### Finding the biaxial strain in the (0001) plane that gives Sn4Se3S5 (P3m1) the wanted minimum direct gap

Our question is this: which biaxial strain in the (0001) plane brings the minimum direct gap of Sn4Se3S5 (P3m1) to 1.734 eV, to within 0.007 eV? To find out, we run calculations with B3LYP in VASP. The crystal structures themselves come from an earlier relaxation with PBE+D3(BJ), a separate method. For this question, the runs are limited to -4.5, -3, -1.5 and 0 %. Other settings cannot be computed here.

We start at 0 % and get 1.772 eV. Here is what we know so far: the first run used the end of the range, and its value is too high. The remaining settings all lie on one side of it. Trying -1.5 % next, we get 1.732 eV. This result is within the tolerance, and we are done after two runs. An interpolation between the runs puts the exact value of 1.734 eV at about -1.43 %.